The task is to find which of 12 crystals of space group Cmmm has a mean nearest-neighbour distance of 3.0971 Å, within 0.0400 Å. For this, the mean nearest-neighbour distance of one candidate after another is calculated with r2SCAN, using VASP. For all candidates, the mean atomic mass is known in advance. It is given in the table below.

```json
[
  {"candidate": "MoSi", "mean atomic mass (u)": 62.0},
  {"candidate": "Nb3VO8", "mean atomic mass (u)": 38.1},
  {"candidate": "Sc2AlInN4", "mean atomic mass (u)": 36.0},
  {"candidate": "Mg3GeO4", "mean atomic mass (u)": 26.2},
  {"candidate": "ZrHf2VO8", "mean atomic mass (u)": 52.3},
  {"candidate": "ZrSnTe4", "mean atomic mass (u)": 120.1},
  {"candidate": "ZrSn2Pb3O9", "mean atomic mass (u)": 72.9},
  {"candidate": "In3CoNi2", "mean atomic mass (u)": 86.8},
  {"candidate": "TiTa2NbC4", "mean atomic mass (u)": 68.8},
  {"candidate": "Hf3CN2", "mean atomic mass (u)": 95.9},
  {"candidate": "Lu2Co5RuB4", "mean atomic mass (u)": 65.7},
  {"candidate": "MgSn2PbTe4", "mean atomic mass (u)": 122.4}
]
```

For crystals of space group Cmmm, the mean atomic mass and the mean nearest-neighbour distance have mostly risen together in earlier results: a higher mean atomic mass went with a larger mean nearest-neighbour distance. The next candidate is chosen on this basis. First, ZrHf2VO8 is calculated, and a value of 2.0005 Å is found. The result lies below the target. For this reason ZrSnTe4 is taken next, as its mean atomic mass is higher (120.1 u). A value of 2.8928 Å is obtained. The value is too low. The next candidate is therefore MgSn2PbTe4, whose mean atomic mass of 122.4 u is higher, and 3.0959 Å is found for it. The target, 3.0971 Å, is met within the tolerance, so the search ends with this crystal after three runs.